# Pressure as a route to a target lattice parameter b in Y4SiO8 (C2/m)

For Y4SiO8 (C2/m), we seek the pressure at which the lattice parameter b comes to 3.2890 Å within 0.0020 Å, using r2SCAN calculations in VASP. Calculations are available only at 0, 1.5, 3 and 6 GPa, so the answer must be chosen from these settings.

In the first run, at 0 GPa, the value obtained is 3.3284 Å. It is known that pressure usually shortens the lattice parameters. The present value is too high, so the search moves to 1.5 GPa and obtains 3.3179 Å. A straight line through the two latest results gives about 5.6 GPa for the target. The nearest available setting, 6 GPa, yields 3.2887 Å. With 3.2887 Å at 6 GPa, the target of 3.2890 Å is met after three runs.